Finding the share of Pb replaced by Sr that gives PbS (rock salt) the wanted Debye temperature

We look for the share of Pb replaced by Sr that gives PbS (rock salt) a Debye temperature of 291 K, within 5 K, using PBEsol calculations in Quantum ESPRESSO 7.5. You may choose from 0, 25, 75 and 100 %, and no other settings are possible.

At 100 %, the first run gives 337 K. Since the starting setting was an extreme one and its result came out too high, the search can only move in one direction. Trying 75 % gives 292 K. With this, the result is within the tolerance and we stop after two runs.